**Searching over the share of Zn replaced by Mg for a chosen mean nearest-neighbour distance of Zn4SeS3 (Amm2)**

The question is at which share of Zn replaced by Mg the mean nearest-neighbour distance of Zn4SeS3 (Amm2) reaches 2.4268 Å, within 0.0030 Å. I answered it with calculations using PBE in VASP 6.6.1. As for the grid, it covers 0, 25, 50 and 75 % and nothing in between, since no other settings could be run.

Starting at 0 %, the result is 2.3720 Å. With the first run at the end of the range already too low, the search could only move one way. Running 25 % gave 2.3818 Å. Still short of the target after a step the right way, so the run goes on to 50 %. It gives 2.4129 Å. Continuing in the same direction to 75 % gives 2.4281 Å. That is within tolerance of the target, so the search stops here. By interpolation between the runs, the setting for exactly 2.4268 Å is near 72.9 %.